Which of the crystals of three elements has the wanted minimum direct gap

Question: which of 12 crystals of three elements has a minimum direct gap of 3.908 eV, within 0.100 eV? The minimum direct gap is calculated with LDA in GPAW 26.7.0 with local orbitals, one candidate at a time. Relaxation of the structures was done earlier, with r2SCAN.

The mean atomic mass is known for all candidates and is given here.

```
candidate	structure	mean atomic mass (u)
RbYS2	R-3m	60
Be2SeS	P-4m2	32
Pb2SeS	P-4m2	131
GaAlP2	I-42d	40
Mg2SeS	P3m1	40
MgZnSe2	Cm	62
Ga2Se2S	Cm	66
SrBi2O6	P-31m	67
Ca2SeS	P-4m2	48
BeSO4	I-4	18
Mg2SeS	Pmmn	40
ZrGeO4	I4_1/a	38
```

For crystals of three elements, earlier results indicate that the minimum direct gap is mostly smaller where the mean atomic mass is higher. The search uses this to decide which candidate to try.

GaAlP2 is calculated first. It gives 1.545 eV. Too low. Next is a crystal with a lower mean atomic mass, BeSO4 at 18 u. Result: 7.274 eV. A linear estimate from the last two results gives a mean atomic mass of about 31 u. The nearest candidate left is Be2SeS (32 u). Result: 3.990 eV. This is the crystal searched for. The search ends.